Question: which strain along a shortest lattice vector under uniaxial stress gives Al2GaIn3Se6 (single layer) a band gap of 1.630 eV, to within 0.010 eV? Runs with VASP 6.6.1 at the PBE level settle it. We can run at 0, +0.75, +1.5 and +2.25 % and at no other setting.

The first run, at +0.75 %, gives 1.599 eV. That is too low, and one run does not show which way to go, so a second run follows at +1.5 %. It gives 1.544 eV. A straight line through the last two runs reaches the target near +0.33 %. The nearest available setting, 0 %, gives 1.653 eV. No setting meets the target. 0 % and +0.75 % are neighbouring settings whose results bracket 1.630 eV, but neither is within tolerance. The closest is 0 %, with 1.653 eV, and a straight line between the two reaches the target at about +0.32 %.